Which of 10 crystals of space group C2/m has a net spin moment per atom of 0.25 μB, within a tolerance of 0.03 μB? To answer this, the net spin moment per atom is computed for each candidate in turn with r2SCAN in VASP. Prior to these calculations, the structures were relaxed with PBEsol.

The densities of states near the Fermi level of the candidates are known from previous calculations and are given below.

```json
[
  {"candidate": "Fe3Se4", "DOS within 0.2 eV of the Fermi level (states/eV per atom)": 0.543},
  {"candidate": "CoCu", "DOS within 0.2 eV of the Fermi level (states/eV per atom)": 0.587},
  {"candidate": "Mn2Fe2Co", "DOS within 0.2 eV of the Fermi level (states/eV per atom)": 0.866},
  {"candidate": "V3Se4", "DOS within 0.2 eV of the Fermi level (states/eV per atom)": 0.357},
  {"candidate": "Sr2NbRuO6", "DOS within 0.2 eV of the Fermi level (states/eV per atom)": 0.297},
  {"candidate": "Sr2ZrRuO6", "DOS within 0.2 eV of the Fermi level (states/eV per atom)": 0.254},
  {"candidate": "CoNi4", "DOS within 0.2 eV of the Fermi level (states/eV per atom)": 1.100},
  {"candidate": "MnCr2Te4", "DOS within 0.2 eV of the Fermi level (states/eV per atom)": 0.303},
  {"candidate": "Ta4Cr2N3", "DOS within 0.2 eV of the Fermi level (states/eV per atom)": 0.493},
  {"candidate": "TaFeSi2Pb2", "DOS within 0.2 eV of the Fermi level (states/eV per atom)": 0.465}
]
```

Prior results for crystals of space group C2/m suggest that the net spin moment per atom is mostly larger where the density of states near the Fermi level is higher, and the search makes use of this relation.

The first candidate is CoCu, and its net spin moment per atom comes out at 0.87 μB. As the result is too high, Sr2NbRuO6 is chosen next, its density of states near the Fermi level of 0.297 states/eV per atom being lower. It produces 0.10 μB. A linear estimate from the last two results puts the target near a density of states near the Fermi level of 0.353 states/eV per atom. Of the candidates still available, V3Se4, at 0.357 states/eV per atom, is closest, and its calculation yields 0.29 μB. The last two results, taken along a straight line, suggest a density of states near the Fermi level near 0.344 states/eV per atom. Among those not yet calculated, MnCr2Te4 comes closest at 0.303 states/eV per atom. Its result is 0.18 μB. The search ended without a match. The results obtained and the rule that guided the search indicate that the sought crystal would have a density of states near the Fermi level between 0.303 states/eV per atom and 0.357 states/eV per atom, yet none of the remaining candidates falls within that range. The closest result was that of V3Se4, at 0.29 μB.